## Finding the pressure that gives In3Pd8Sn (P-6m2) a target lattice parameter c

Target: a lattice parameter c of 10.9267 Å ± 0.0200 Å for In3Pd8Sn (P-6m2). The setting varied is pressure, and each run is a CHGNet 0.3.0 calculation in the chgnet package. The available settings are limited to 0, 4, 8 and 12 GPa.

The search begins at 4 GPa, which yields 11.0389 Å.

It is known that pressure usually shortens the lattice parameters. As the value at this point was too high, 8 GPa was chosen next and returned 10.9362 Å.

That lies close enough to 10.9267 Å, and the search stops after two runs.